MnFeNi2 (Imm2): finding the biaxial strain in the (100) plane that gives the wanted maximum atomic spin moment

We want the biaxial strain in the (100) plane that brings the maximum atomic spin moment of MnFeNi2 (Imm2) to 2.14 μB, give or take 0.01 μB. Calculations with PBEsol, run in SIESTA 5.4.2, are used to find it. For reference, the available settings are -1, -0.5, 0, +0.5 and +1 %, and no others.

The first run, at 0 %, gives 2.23 μB. That is too high, and one run does not show which way to go, so a second run is made at -1 %. It gives 2.15 μB. Inside the tolerance, so no further runs are needed. Two runs in all.